### Tuning the mean nearest-neighbour distance of In4Se3S (Pm-3m) by strain along [111] under uniaxial stress

The question addressed is which strain along [111] under uniaxial stress gives In4Se3S (Pm-3m) a mean nearest-neighbour distance of 2.9325 Å to within 0.0007 Å. The answer comes from a series of PET-OMat-S calculations in UPET 0.3.1. Runs are possible only at the following settings: -1.5, 0, +1.5 and +3 %.

A first calculation at +3 % yields 2.9473 Å. The latest result is too high. The next setting is taken from the side indicated by the fact that stretching a crystal usually moves its atoms apart, so the search proceeds to 0 %, where the value is 2.9363 Å.

Drawing a straight line through the two most recent results puts the target near -1.0 %, so the next run uses the closest available setting, -1.5 %, and obtains 2.9325 Å. This result lies within the tolerance around the target of 2.9325 Å, so the search stops here after three runs.